### Screening crystals of two elements for a target Debye temperature

This search covers 9 crystals of two elements. The target Debye temperature is 439 K, with a tolerance of 10 K. One candidate at a time is calculated with LDA, using VASP. We already have the mean nearest-neighbour distance of each candidate from earlier calculations. The values are as follows.

```
candidate             mean nearest-neighbour distance (Å)
Cd2Ge (antifluorite)                                2.778
VMn (CsCl type)                                     2.435
AlCo3 (Cu3Au type)                                  2.449
BePd (CsCl type)                                    2.405
InP (wurtzite)                                      2.523
TaP (I4_1md)                                        2.501
ZrN (NiAs type)                                     2.266
RhW (WC type)                                       2.702
SiGe (wurtzite)                                     2.388
```

For crystals of two elements, earlier results link mean nearest-neighbour distance and Debye temperature. When the mean nearest-neighbour distance is larger, the Debye temperature is mostly lower. This guides the search.

The first crystal tried is VMn. The result is 605 K.

This is above the target. A larger mean nearest-neighbour distance should help. InP has a mean nearest-neighbour distance of 2.523 Å, and its result is 298 K.

A straight line through the last two results puts the target at a mean nearest-neighbour distance of about 2.483 Å. Among the remaining candidates, TaP comes nearest, at 2.501 Å. It gives 437 K.

This crystal meets the target within the tolerance. No further candidates are needed.